Locating a desired minimum direct gap among crystals of three elements

To find a crystal among 10 crystals of three elements with a minimum direct gap of 0.8 eV to within 0.2 eV, sequential G0W0@PBEsol calculations were carried out in VASP. Prior to these calculations, the structures were relaxed with PBEsol. Each candidate is listed below together with its known mean atomic mass.

\begin{tabular}{lrr}
\hline
candidate & structure & mean atomic mass (u) \\
\hline
SiSn3C4 & P-43m & 54.03 \\
NaCuS & P4/nmm & 39.53 \\
MgTiO3 & R-3 & 24.03 \\
NaSrP & P-62m & 47.19 \\
K2CdH4 & I4/mmm & 27.81 \\
Al4Sb3As & P3m1 & 68.52 \\
ScAlO3 & P6\_3/mmc & 23.99 \\
Al3Sb2P & I-4m2 & 59.24 \\
Al2BN3 & P3m1 & 17.80 \\
RbAlO2 & Fd-3m & 36.11 \\
\hline
\end{tabular}

Previous results on crystals of three elements showed the mean atomic mass and the minimum direct gap mostly moving in opposite directions, those with a higher mean atomic mass having a smaller minimum direct gap. This guided the search.

We began with K2CdH4, which gave 4.1 eV. Since the value exceeded the target, the next candidate was chosen with a higher mean atomic mass. The calculation for Al3Sb2P (59.24 u) yielded 1.4 eV. From a straight line through the two latest results, the target was expected near a mean atomic mass of 66.22 u. We therefore calculated Al4Sb3As, with 68.52 u, and obtained 0.9 eV. This crystal was accordingly the one sought, and no further candidates were examined after three runs.